Finding a crystal with the right volume per atom among crystals of three elements

We have 14 crystals of three elements, and we want the one whose volume per atom comes to 10.5 Å³, give or take 1.0 Å³. Each candidate gets its own PET-MAD-S 1.6 calculation in UPET 0.3.1. The table below gives the mean atomic mass of each candidate, which we know in advance.

```
candidate  structure  mean atomic mass (u)
Hf4WC5          R-3m                    96
BaHCl         P4/nmm                    58
Hg3SeS2           Cm                   124
AlCuO2          R-3m                    31
RbSrBi          Imm2                   127
LuRuB          P-62m                    96
Rb5PBr2       P4/mmm                    77
LaAlTe3        I-4m2                   110
Zr2HfN4         Imma                    60
Zr2As3Se        P4mm                    81
Li2MgTl      Heusler                    61
YCd2Ge2        P-3m1                    92
NbW2Si6         C2/m                    70
LaAlO3          R-3c                    43
```

Earlier results for crystals of three elements show that those with a higher mean atomic mass mostly have a larger volume per atom, and we use this to guide the choice. We begin with Rb5PBr2. The calculation gives 59.6 Å³. The result exceeds the target, so a lower mean atomic mass is needed. AlCuO2 has 31 u and gives 9.9 Å³. That settles it: this is the crystal we were looking for, found after two runs.